### Which of the crystals of four elements reaches a target effective electron mass

The question is which of 15 crystals of four elements has an effective electron mass of 0.620 mₑ, to within 0.030 mₑ. We answer it with mBJ calculations in VASP, one candidate at a time. A relaxation with PBEsol provides the crystal structures used here. For each candidate, the band gap is known from earlier calculations and appears in the table below.

| candidate | band gap (eV) |
|---|---|
| YAl2InN4 (I-4) | 3.0 |
| Li6AsPO8 (P23) | 6.9 |
| Zn4SiGeO8 (P3m1) | 4.1 |
| Al3InAs2P2 (Pmm2) | 1.9 |
| Al5GaSb4P2 (Cm) | 1.1 |
| KHf2BiO6 (P4/mmm) | 3.3 |
| GaIn3Sb3As (Cm) | 0.4 |
| HfSiGe2O8 (C2) | 7.2 |
| Sr2TiSnS6 (P-3m1) | 0.9 |
| SrZr2PbO6 (I-42m) | 4.2 |
| MgGa2GeN4 (Pmm2) | 2.2 |
| K2NbBiO6 (Fm-3m) | 1.1 |
| LaY5Ta2O14 (C2/m) | 4.6 |
| MgZnTl2H6 (Fm-3m) | 1.9 |
| YSc3InN5 (Cm) | 1.7 |

For crystals of four elements, earlier results link a larger band gap to a larger effective electron mass in most cases, which directs the search.

1. A first calculation for MgZnTl2H6 gives 0.291 mₑ.
2. Since the result is too low, the next candidate has a larger band gap. For KHf2BiO6 (3.3 eV), we obtain 0.611 mₑ.

With this result, the search finds the crystal that matches the target of 0.620 mₑ.